Which of 8 crystals of space group Cmm2 has a formation energy of -1.2660 eV/atom, within 0.0700 eV/atom? The formation energy is calculated for one candidate at a time with PBE+D3(BJ) in GPAW 26.7.0. The mean nearest-neighbour distance of each candidate, known from earlier calculations, is listed below.

```
candidate   mean nearest-neighbour distance (Å)
ZrTi3N4Cl4                                 2.16
B2AsN                                      1.59
HfTi3N4Cl4                                 2.16
Cu2WSe2S2                                  2.30
B2SbN                                      1.63
ZnSn2O3                                    2.08
Ti3SnN4Cl4                                 2.15
B2PN                                       1.56
```

Earlier results for crystals of space group Cmm2 show that those with a larger mean nearest-neighbour distance mostly have a lower formation energy, which guides the choice of candidates.

The first candidate, B2PN, gives a formation energy of -0.2138 eV/atom. The value is too high. ZnSn2O3 is calculated next, because its mean nearest-neighbour distance of 2.08 Å is larger. The result is -1.2072 eV/atom. This crystal is therefore the one sought, and the search ends.